Finding the pressure that gives AlGa3In2P6 (Cm) the wanted lattice parameter a

For AlGa3In2P6 (Cm), the aim was to find the pressure at which the lattice parameter a reaches 19.27 Å, to within 0.03 Å. The calculations were made with PBEsol in VASP. Runs are possible only at the following settings: 0, 3, 6 and 9 GPa.

The starting point was 9 GPa, where the result was 18.88 Å. It is known that pressure usually shortens the lattice parameters. As the value was too low, the next run used 3 GPa, and the result was 19.25 Å. As this is within the tolerance, no further runs were needed. The search took two runs in total.